For Cd2TeSe (P-4m2), the share of Cd replaced by Zn is sought at which the density comes to 5.365 g/cm³ within 0.008 g/cm³. The runs use PBE in the unnamed code. Calculations are available only at the following settings: 0, 25, 50, 75 and 100 %.

A first run is made at 0 %. It gives 5.445 g/cm³. Because the first setting lay at the limit of the range and the value came out too high, only one side is left to search. The run at 50 % gives 5.401 g/cm³. By a linear estimate, the target lies at about 91 %. The next run uses the nearest available setting, 100 %, and gives 5.292 g/cm³. Drawing a straight line through the last two results puts the target near 67 %. At 75 %, the nearest setting, the value is 5.360 g/cm³. The target of 5.365 g/cm³ is thus met within the tolerance, and the search stops here.